# Search among crystals that contain gallium for a target band gap

Sought: a crystal among 11 crystals that contain gallium whose band gap is 1.24 eV, within 0.07 eV. The band gap is obtained with r2SCAN in VASP 6.6.1, for one candidate at a time. Earlier calculations provide the mean nearest-neighbour distance of every candidate. The values are shown below.

| candidate | structure | mean nearest-neighbour distance (Å) |
|---|---|---|
| Ga5As2P3 | R3m | 2.38 |
| SrLi2Ga | R-3m | 2.83 |
| Ga4AsP3 | P-4m2 | 2.38 |
| Al3Ga2In2As7 | I-4m2 | 2.49 |
| GaSi | wurtzite | 2.37 |
| AlGaIn3Sb5 | Cm | 2.72 |
| GaAlAs2 | Pmn2_1 | 2.45 |
| Al2GaInN4 | P-4m2 | 1.94 |
| GaIrRe6 | P4/nmm | 2.67 |
| GaInAs2 | P4/mmm | 2.79 |
| ThGa2Ru2 | I4/mmm | 2.61 |

The choice was guided by earlier results for crystals that contain gallium, in which the band gap is mostly smaller where the mean nearest-neighbour distance is larger.

1. For the first candidate, GaAlAs2, a value of 1.72 eV is found.
2. The last value lies above the target. Moving to a larger mean nearest-neighbour distance, ThGa2Ru2 (2.61 Å) is calculated, and 0.00 eV is obtained.
3. A straight line through the last two results puts the target at a mean nearest-neighbour distance of about 2.49 Å. Of the remaining candidates, Al3Ga2In2As7 comes closest (2.49 Å), and it gives 1.24 eV.

The target of 1.24 eV is matched within the tolerance by this crystal, and the search was closed after three runs.